**Matching a chosen substitution energy among point defects in crystals that contain calcium: a worked exercise**

We are given 10 point defects in crystals that contain calcium. We look for one whose substitution energy equals 2.9 eV to within 0.3 eV. Each candidate is calculated separately with PET-OMat-S+D3(BJ) in UPET.

We already know the change in volume per atom for every candidate from earlier calculations. They are collected in the following table.

```
candidate,crystal structure,defect,change in volume (%)
BaCa2AsP,P4mm,"S-doped, cell of 30 atoms",-0.3
CaAl2O4,P2_1/m,"Sn-doped, cell of 28 atoms",5.3
CaCl2,Pnnm,"Se-doped, cell of 24 atoms",0.9
CaF2,fluorite,"Cd-doped, cell of 48 atoms",-0.1
CaLu2S4,spinel,"Zn-doped, cell of 28 atoms",-3.1
Na3CaYSe4,P-43m,"Pb-doped, cell of 36 atoms",2.9
CaZn2As2,P-3m1,"Al-doped, cell of 30 atoms",0.3
K2CaC2O6,R-3m,"Ba-doped, cell of 44 atoms",-0.6
CaLiSb,P4/nmm,"Se-doped, +1% biaxial strain in the (001) plane, cell of 24 atoms",-0.5
CaLi3MnN3,R-3,"Sb-doped, cell of 32 atoms",0.9
```

We can use a trend found in earlier results for point defects in crystals that contain calcium. In these crystals, the substitution energy is mostly higher where the change in volume per atom is larger. That guides our choice. The search begins with Sb-doped CaLi3MnN3, which gives 3.7 eV. We are above the target. We therefore move to a smaller change in volume per atom. The candidate Cd-doped CaF2 has -0.1 % and gives 5.4 eV. The rule of thumb fails for Cd-doped CaF2. Its result lies further from the target. The change in volume per atom is only a rough guide, and we continue. We are above the target. We therefore move to a smaller change in volume per atom. The candidate Zn-doped CaLu2S4 has -3.1 % and gives 2.8 eV. That is close enough to 2.9 eV. This crystal is our answer.